### A target band gap among crystals that contain sulfur

Here the task is to find, among 11 crystals that contain sulfur, a crystal whose band gap is 1.3 eV, with a tolerance of 0.1 eV. Each candidate is calculated separately with LDA, running VASP. The crystal structures had been relaxed beforehand with a different method, r2SCAN.

What I have to start with is the mean atomic mass of each candidate, listed below.

| candidate | structure | mean atomic mass (u) |
|---|---|---|
| BeHg2S3 | Imm2 | 84.40 |
| Zn2SO | Pmc2_1 | 44.70 |
| Sn4TeS3 | R-3m | 87.33 |
| GeSb2Te2S2 | I-4m2 | 90.78 |
| MgIn4HgS8 | F-43m | 67.19 |
| TiSnS4 | P-4m2 | 49.14 |
| Ga3Te2S | P-3m1 | 82.74 |
| ZnIn2S4 | Aem2 | 60.47 |
| Mg3SeS2 | Cmcm | 36.00 |
| CaSO4 | Cmcm | 22.69 |
| HfSnS4 | Cm | 70.91 |

Earlier results tell me that, for crystals that contain sulfur, the band gap mostly goes down when the mean atomic mass goes up. This guides which candidate I try next.

I start with MgIn4HgS8, whose band gap comes out at 0.7 eV.

The value falls short, so I look for a lower mean atomic mass and pick ZnIn2S4, at 60.47 u. Its result is 1.3 eV.

That is within the tolerance, so this is the crystal I was looking for.